## Searching crystals that contain sulfur for a target mean nearest-neighbour distance

Using PBE+D3(BJ) in Quantum ESPRESSO, we calculate the mean nearest-neighbour distance of 12 crystals that contain sulfur one by one until one reaches 2.42 Å, within 0.02 Å.

The following table gives the known mean atomic mass of every candidate.

| candidate | structure | mean atomic mass (u) |
|---|---|---|
| BiSb3S6 | R3m | 76.66 |
| Cd2TeS | P-4m2 | 96.12 |
| AgBiSCl2 | Cmcm | 83.96 |
| ZnAl2S4 | R3m | 35.37 |
| Hg6SeS5 | P3m1 | 120.23 |
| BiSbS2I2 | Pmc2_1 | 108.11 |
| In2SeS | C2/m | 85.17 |
| Li2S | antifluorite | 15.31 |
| Al2SeS | P-3m1 | 41.25 |
| Ga2SeS | R3m | 62.62 |
| SiSeS | Ima2 | 46.37 |
| SiS2 | P6_3/mmc | 30.74 |

For crystals that contain sulfur, previous results suggest a simple guide: where the mean atomic mass is higher, the mean nearest-neighbour distance is mostly larger as well. The candidates are picked with this in mind.

For In2SeS, the first candidate, the calculated mean nearest-neighbour distance is 2.61 Å. That is too high, so the next candidate has a lower mean atomic mass: SiSeS, with 46.37 u. It gives 2.20 Å. A straight line through the last two results puts the target at a mean atomic mass of about 67.19 u. Of the candidates left, Ga2SeS comes nearest (62.62 u), and it gives 2.41 Å. This crystal is the one that was looked for, so the search ends here.